The question is which of 13 films with (11-20) faces has a surface energy of 2.586 J/m², within 0.080 J/m². The surface energy is calculated for one candidate at a time with PBEsol in VASP. The mean nearest-neighbour distance of every candidate is known from earlier calculations. It is listed below.

```
candidate         crystal structure    film  mean nearest-neighbour distance (Å)
Ga2PN(11-20)                   P3m1   5.3 Å                               2.0022
Al4SbAs2P(11-20)                R3m   6.1 Å                               2.4378
AlAs(11-20)               NiAs type   7.5 Å                               2.5827
CoRu(11-20)                    R-3m   7.7 Å                               2.4451
AlInO3(11-20)                   R3c  10.3 Å                               1.9131
BN(11-20)                  wurtzite  12.7 Å                               1.5209
SrMg2CO(11-20)                 P3m1   3.7 Å                               2.1262
NbVN2(11-20)                   P3m1   7.7 Å                               1.8931
ZnCdO2(11-20)                  P3m1  10.1 Å                               1.9869
LiNbO3(11-20)                   R3c   5.1 Å                               1.8526
GeTe(11-20)                     R3m   8.3 Å                               2.7749
InGaZnO4(11-20)                 R3m   8.3 Å                               1.9460
InCuO2(11-20)                  P3m1   6.9 Å                               1.9668
```

The choice of candidate follows a rule for films with (11-20) faces. In earlier results, a larger mean nearest-neighbour distance mostly came with a lower surface energy.

1. The calculation for ZnCdO2(11-20) comes first. Its surface energy is 0.726 J/m².
2. The result falls short. Next comes BN(11-20), with a smaller mean nearest-neighbour distance of 1.5209 Å. The calculation gives 2.564 J/m².

This result meets the target of 2.586 J/m². The search ends with this crystal.